Finding the biaxial strain in the (001) plane at which BaSn2PbO6 (P4/mmm) reaches a target minimum direct gap

At which biaxial strain in the (001) plane does the minimum direct gap of BaSn2PbO6 (P4/mmm) reach 1.31 eV, within 0.02 eV? Calculations with PBE in VASP should answer this. Keep in mind that runs are restricted to -1.6, -0.8, 0, +0.8 and +1.6 %.

We start at 0 % and get 1.42 eV. The value is above the target. To see which way the setting acts, we try -1.6 % and get 1.61 eV. Drawing a straight line through the last two results gives roughly +0.93 %. The nearest setting we can use is +0.8 %, and it gives 1.32 eV. Good enough. The search is finished.